Runs at different values of the strain along [001] under uniaxial stress were performed with PBEsol in Quantum ESPRESSO 7.5 in order to bring the volume per atom of Y6NiI10 (P-1) to 35.170 Å³, within 0.030 Å³. The set of settings for which runs are possible is limited to -0.75, 0, +0.75 and +1.5 %.

Starting at +0.75 %, the calculation yields 35.560 Å³. Because stretching a crystal usually gives it more volume, and the current value is too high, the search was moved to 0 %. There, 35.377 Å³ was obtained.

The last two runs define a straight line that meets the target near -0.85 %. The closest setting that can be used is -0.75 %, which gives 35.187 Å³. The result therefore agrees with the target of 35.170 Å³ within the tolerance, so no further runs were made. In total, three runs were required.